# Biaxial strain in the (001) plane and the minimum optical phonon frequency of Na3BiO4 (Cmmm)

Using UPET with PET-OMat-S, runs for Na3BiO4 (Cmmm) at different values of biaxial strain in the (001) plane are made until the minimum optical phonon frequency comes within 2.0 cm⁻¹ of 53.8 cm⁻¹. Only -2.4, -1.6, -0.8 and 0 % are available as settings for the runs.

The search starts at 0 %, which gives 36.1 cm⁻¹.

Undershoot on run one, taken at the limit of the settings. Moving inward to -0.8 %, the value is 53.2 cm⁻¹. Close enough to 53.8 cm⁻¹. Done after two runs.